Which share of S replaced by Se brings the formation energy of ZrTaSnS6 (single layer) to -0.837 eV/atom, within 0.008 eV/atom? The answer is sought with PBE in GPAW 26.7.0. Calculations are available only at the following settings: 0, 33.3, 66.7, 83.3 and 100 %.

We start at 100 % and obtain -0.810 eV/atom. Starting at an extreme setting gave a value above the target. The remaining candidates therefore all lie on one side, and 66.7 % is tried next. The result is -0.867 eV/atom. A straight line through the last two runs reaches the target at about 84 %. The nearest available setting is 83.3 %, which gives -0.836 eV/atom. This lies within the tolerance of the target, so the search ends after three runs.